**A survey of films that contain sodium for a prescribed surface energy**

The aim here is to identify, among 11 films that contain sodium, a crystal whose surface energy equals 0.278 J/m² within 0.040 J/m². Candidates are calculated one after another with SevenNet-0 in SevenNet.

Previous calculations supply the following values of the mean nearest-neighbour distance for the candidates.

| candidate | crystal structure | film | mean nearest-neighbour distance (Å) |
|---|---|---|---|
| NaSb(001) | P2_1/c | 16.4 Å | 3.075 |
| NaNiO2(100) | C2/m | 5.0 Å | 1.942 |
| NaTiO2(11-20) | R-3m | 7.5 Å | 2.068 |
| NaBiF4(11-20) | R-3m | 8.2 Å | 2.255 |
| NaCrSe2(11-20) | R-3m | 3.8 Å | 2.556 |
| NaAs(100) | P2_12_12_1 | 5.9 Å | 2.703 |
| NaGdSeS(11-20) | R3m | 4.1 Å | 2.667 |
| NaLiAl2O4(010) | C2/m | 4.3 Å | 1.913 |
| NaInF4(11-20) | R-3m | 7.8 Å | 2.131 |
| NaLaCd4P4(100) | P2/m | 7.0 Å | 2.648 |
| NaTmO2(001) | I4_1/amd | 10.3 Å | 2.226 |

Previous results for films that contain sodium indicate that the surface energy is mostly lower where the mean nearest-neighbour distance is larger. This relation informs the selection.

NaGdSeS(11-20) is calculated first and gives 0.599 J/m². This result is too high, so a crystal with a larger mean nearest-neighbour distance is taken next: NaSb(001), with a mean nearest-neighbour distance of 3.075 Å. It gives 0.141 J/m². Being too low, this value points to a crystal with a smaller mean nearest-neighbour distance. NaAs(100), with 2.703 Å, is calculated next and gives 0.284 J/m². This identifies the crystal sought, and the search concludes after three runs.